Candidates from crystals that contain nickel with a target density

Candidates: 14 crystals that contain nickel. Target: a density of 9.00 g/cm³, within 0.30 g/cm³. Method SevenNet-l3i5, code SevenNet, one candidate per run.

The table below lists the mean atomic mass already known for each candidate.

```
candidate    structure  mean atomic mass (u)
Ni5GeAs         P4/mmm                 63.00
FeNi2Pt          P-6m2                 92.08
NiS                R3m                 45.38
Mn2Ni3Pd3N2       P4mm                 63.32
MnCoNi3Pt3       P-4m2                109.40
NiAg2Sn           Pmm2                 98.29
InNiAu        P6_3/mmc                123.49
SrNi2Ge2        I4/mmm                 70.05
InNi2Bi         Pmn2_1                110.30
NiIrGe          P4/nmm                107.85
Ni3S2              R32                 48.04
Al2NiRh         P4/mmm                 53.89
CoNiCu2           Pmm2                 61.18
CoNi2Cu           P2/m                 59.97
```

The choice follows a trend seen in earlier results for crystals that contain nickel: where the mean atomic mass is higher, the density is mostly higher.

1. For NiAg2Sn, the first candidate, the density comes out as 9.52 g/cm³.
2. Too high. The next choice is FeNi2Pt, whose mean atomic mass is lower at 92.08 u. It yields 12.15 g/cm³.
3. Against expectation, FeNi2Pt moved the result away from the target. The mean atomic mass is a rough guide only. Since the value is above the target, a candidate with a lower mean atomic mass follows: CoNiCu2, at 61.18 u. Result: 8.94 g/cm³.

The target value 9.00 g/cm³ is met by this crystal, and the search stops.